To find the biaxial strain in the (100) plane at which the density of PdPtSi2 (Pmn2_1) comes to 9.66 g/cm³, give or take 0.01 g/cm³, I did a series of PBE runs in SIESTA. The only settings available for runs are 0, +0.8, +1.6 and +2.4 %.

I began with +2.4 % and got 9.54 g/cm³. The result so far is too low. Since stretching a crystal usually lowers its density, I moved to +1.6 %, which gives 9.58 g/cm³. From a linear estimate over the last two runs, the target should be near 0.00 %. The nearest setting I can use is 0 %: 9.66 g/cm³. That is close enough to 9.66 g/cm³, so I ended the search here.

I have put every run from the steps above into the following table, in the order they were made.

| strain (%) | density (g/cm³) |
|---|---|
| 2.4 | 9.54 |
| 1.6 | 9.58 |
| 0 | 9.66 |